Here is our question. At which biaxial strain in the (001) plane does the density of Al3Ga3AsN5 (Cm) reach 4.580 g/cm³, within 0.008 g/cm³? We answer it with PBE calculations in VASP. Keep in mind that only a few settings are available. They are -1, 0, +1 and +2 %.

At 0 %, the first calculation yields 4.688 g/cm³. The current value is too high. Here the physics helps, since stretching a crystal usually lowers its density. The next setting is therefore +2 %. It gives 4.577 g/cm³. We have hit the target within the tolerance. The search is over.